Among 10 crystals that contain arsenic, we looked for one with a transverse speed of sound of 3.0 km/s, within 0.1 km/s. The transverse speed of sound was calculated with SevenNet-l3i5 in SevenNet, candidate by candidate.

The mean atomic mass did not need calculating. It was known for all candidates, as follows.

```
candidate,structure,mean atomic mass (u)
CoAgAs2,P-3m1,79.2
Au3AsSe3,R3c,129.0
In4BiAsP2,R3m,100.6
NiPt3As8,R-3,103.6
In3SbAs2,P3m1,102.7
BaFe2AsP,I4mm,71.0
AlGa2In2As5,R3m,77.1
Ta2NbAs2P,Pm,105.9
Ti2NbAs2C,P3m1,58.4
AlB2As3,Imm2,45.6
```

Earlier results for crystals that contain arsenic showed a pattern. Those with a higher mean atomic mass mostly had a lower transverse speed of sound. This guided the choice.

We started with In3SbAs2. It gave 1.8 km/s. That was too low. So a crystal with a lower mean atomic mass came next: Ti2NbAs2C, with 58.4 u. It gave 2.9 km/s. The crystal matched the target. We stopped here.